Goal: find the biaxial strain in the (001) plane at which NbCu3S4 (P-43m) has a volume per atom of 21.4 Å³ (±0.1 Å³). All runs used PET-OMat-S in UPET 0.3.1. Runs are only available at -1.2, 0, +1.2 and +2.4 %.

I started at +2.4 % and got 21.8 Å³. Since stretching a crystal usually gives it more volume and the value so far is too high, +1.2 % is the next setting to try. It gives 21.4 Å³. That is within the tolerance, so the search stops here.